Finding the strain along [1-100] under uniaxial stress that gives GeTe (R3m) a chosen band gap

The task is to find the strain along [1-100] under uniaxial stress at which GeTe (R3m) has a band gap of 0.532 eV. A result within 0.020 eV counts. We use r2SCAN in GPAW. The answer must come from the settings we can actually run. Those are -3, -2, -1 and 0 %, and only those.

The first run is at 0 %. It gives 0.571 eV. The first run sat at the edge of the available settings. Its result was too high, so every remaining candidate lies on one side. We try −2 % and get 0.357 eV. Now the target is bracketed. It falls between the values at −2 % and 0 %. We run at −1 %, in between. The result is 0.472 eV. None of the settings gives a result within the tolerance. The target of 0.532 eV is bracketed by the neighbours −1 % and 0 %. Of these, 0 % comes closest, with 0.571 eV. If we join the two results by a straight line, the target sits at about −0.4 %.